### Dependence of the band gap of Hf3GeO8 (P-4m2) on share of Hf replaced by Sn

A search was made for the share of Hf replaced by Sn that brought the band gap of Hf3GeO8 (P-4m2) to 1.77 eV, within 0.10 eV, using calculations with PBEsol in VASP 6.6.1. Runs were possible only at the following settings: 0, 33.3, 66.7 and 100 %.

The search began at 33.3 %, where the result was 3.97 eV. The result exceeded the target. With only one run, the direction of change was not yet known, so a further run was made at 66.7 %, which gave 2.82 eV. Drawing a straight line through the two most recent results gave an estimate of about 97 %. At 100 %, the nearest setting available, the value was 1.75 eV. With 1.75 eV at 100 %, the target of 1.77 eV was met. In total, three runs were made.